Target density for ZnAl6Hg (P4/mmm): search over biaxial strain in the (110) plane

The aim is to find the biaxial strain in the (110) plane at which the density of ZnAl6Hg (P4/mmm) reaches 5.212 g/cm³, within 0.008 g/cm³. This is determined by calculations with PBEsol in VASP. Runs can be performed at -2.4, -1.2, 0, +1.2 and +2.4 %, and at no other setting.

Run 1 is made at 0 % and gives 5.278 g/cm³.

It is known that stretching a crystal usually lowers its density. As the value was too high, the search moved to +1.2 %, and the result was 5.213 g/cm³.

This lies within the tolerance of the target value, and the search ends here.